The question is which strain along [0001] under uniaxial stress brings the minimum direct gap of Ru4Si3Ge (R3) to 0.380 eV, within 0.006 eV. Each run uses SCAN in VASP. The geometries come from an earlier relaxation with PBEsol. Only the settings 0, +1.5, +3 and +4.5 % are available for runs.

Run one: +1.5 %, with 0.354 eV. Too low so far. With a single run the direction is unknown, so 0 % is tried next: 0.382 eV. That meets the target of 0.380 eV within tolerance. The search stops here, after two runs. Between runs, interpolation places exactly 0.380 eV near +0.11 %.